We looked for the biaxial strain in the (0001) plane at which Hf5C2N3 (R-3m) has an in-plane stress of -7.442 GPa, to within 1.000 GPa, using PBE in VASP 6.6.1. Only the settings -2.4, -1.2, +1.2 and +2.4 % were available for the runs.

A first run was made at -2.4 % and gave -13.914 GPa.
Because more stretching needs more tensile stress and the last result was too low, the next setting followed directly: +1.2 %. Its run gave 6.275 GPa.
The last two runs, joined by a straight line, pointed to about -1.2 %. The next run was at -1.2 %, the nearest available setting, and gave -6.767 GPa.
That result met the target of -7.442 GPa, and no further runs were made.